Crystals that contain gallium: screening by formation energy

The formation energy of 13 crystals that contain gallium is calculated one candidate at a time, with PBEsol in VASP, until one comes within 0.10 eV/atom of -0.50 eV/atom. The candidates and their volumes per atom, taken from earlier calculations, are as follows.

| candidate | structure | volume per atom (Å³) |
|---|---|---|
| Al2GaAs3 | I-4m2 | 22.9 |
| Sc4Al3GaO12 | R3 | 10.2 |
| ScGa2 | cubic Laves | 16.9 |
| Ga7BP8 | Pm | 18.8 |
| TiGaP | P-62m | 15.0 |
| Ga6SbAs3P2 | Cm | 22.6 |
| GaIn4AsP4 | Cm | 24.8 |
| AlGa2SbP4 | P-4m2 | 22.3 |
| GaIn2BiSb2 | Imm2 | 33.7 |
| Ga2In5SbAs6 | R3m | 27.5 |
| Y2ScGaN4 | R3m | 12.3 |
| ScGaSiGeO7 | P1 | 11.3 |
| Ga5InAs5N | P3m1 | 21.6 |

Among crystals that contain gallium, earlier calculations indicate that those with a larger volume per atom generally also have a higher formation energy, and the selection was made on this basis. AlGa2SbP4 is calculated first and gives -0.13 eV/atom. The value exceeds the target. The next candidate therefore has a smaller volume per atom: Ga7BP8, at 18.8 Å³, which gives -0.35 eV/atom. The straight line through the two latest results indicates a volume per atom of about 16.4 Å³. Among those left, ScGa2, at 16.9 Å³, is nearest. It yields -0.56 eV/atom. This crystal is therefore the one sought.